**Finding the share of Cu replaced by Ag that gives GaCu6Sn (P-6m2) the wanted Debye temperature**

Here the target is a Debye temperature of 296 K for GaCu6Sn (P-6m2), within 8 K, and the quantity we vary is the share of Cu replaced by Ag. Calculations are done with PET-OMat-S in UPET. Keep in mind that calculations are available only at 0, 33.3, 83.3 and 100 %, so the answer has to be one of these settings.

Starting at 33.3 %, we find 241 K. This is too low, and one run does not tell us which way to go. A second run at 83.3 % gives 160 K. The direction was wrong. On the other side, at 0 %, we find 301 K. The target is met within the tolerance, and the search is complete. For the record, interpolation between the runs places exactly 296 K near 2.8 %.

The table below lists all runs described above, in the order in which they were made.

| share replaced (%) | elastic Debye temperature (K) |
|---|---|
| 33.3 | 241 |
| 83.3 | 160 |
| 0 | 301 |